Which of 10 point defects in crystals that contain nitrogen has a defect formation energy of 1.628 eV, within 0.200 eV? We calculated the defect formation energy with PBE in VASP 6.6.1, one candidate at a time.

As a starting point, the table below lists the outward shift of the neighbours of each candidate as obtained in earlier calculations.

| candidate | crystal structure | defect | mean outward shift of neighbours (Å) |
|---|---|---|---|
| YSc3AlN5 | R3m | N vacancy (site 3 of 5), cell of 29 atoms | 0.11 |
| TiMoN2 | P-6m2 | Mo-on-Ti antisite, cell of 36 atoms | 0.00 |
| Ti4AlInN2 | P-6m2 | Ti vacancy (site 1 of 2), cell of 31 atoms | 0.08 |
| Ti2BrN2Cl | – | Cl-on-Br antisite, sheet, cell of 24 atoms | -0.01 |
| Mg2SiSnN4 | I-4 | Mg vacancy (site 1 of 2), cell of 31 atoms | 0.20 |
| TiMo3N4 | P-6m2 | N vacancy (next to 6 Mo), +1.5% biaxial strain in the (0001) plane, cell of 31 atoms | 0.01 |
| Sc3AlIn2N6 | P4mm | Sc vacancy (site 2 of 3), cell of 47 atoms | 0.16 |
| Mg2SiGeN4 | Pc | Ge-on-Mg antisite (site 2 of 2), cell of 32 atoms | 0.14 |
| GaIn3N4 | P3m1 | N vacancy (site 3 of 4), cell of 31 atoms | -0.06 |
| AlGaB4N6 | P3m1 | Al-on-Ga antisite, cell of 48 atoms | -0.04 |

Earlier results for point defects in crystals that contain nitrogen show that those with a larger outward shift of the neighbours mostly have a higher defect formation energy. This trend was used to guide the choice among the candidates.

The calculation for the N vacancy in YSc3AlN5, taken first, gives 2.611 eV.

As the result exceeds the target, we turned to a crystal with a smaller outward shift of the neighbours, namely the Ti vacancy in Ti4AlInN2 (0.08 Å), which yields 3.355 eV.

Contrary to the rule of thumb, the result for the Ti vacancy in Ti4AlInN2 moved away from the target, indicating that the outward shift of the neighbours is not the only factor. To lower the result, we selected a crystal with a smaller outward shift of the neighbours: the N vacancy in TiMo3N4, at 0.01 Å. Its calculation yields 1.566 eV.

This crystal thus satisfies the target of 1.628 eV within the tolerance and is the one sought.